We ask at which pressure the density of ReWO6 (P4/mmm) reaches 7.308 g/cm³, within 0.010 g/cm³, and answer this with vdW-DF-cx calculations in SIESTA. Runs are available at 0, 2.5, 5, 7.5 and 10 GPa and at no other settings.

A first run at 10 GPa returns 7.410 g/cm³. The value so far is too high. Since pressure raises the density, the next run moved to 7.5 GPa, which gave 7.348 g/cm³. A straight line through the last two runs reaches the target at about 5.9 GPa. The nearest available setting is 5 GPa, which gives 7.282 g/cm³. No available setting meets the tolerance. The target of 7.308 g/cm³ lies between the results for the neighbouring settings 5 GPa and 7.5 GPa, but neither is close enough. The nearer of the two is 5 GPa, at 7.282 g/cm³, and a straight line between the two results reaches the target at about 6.0 GPa.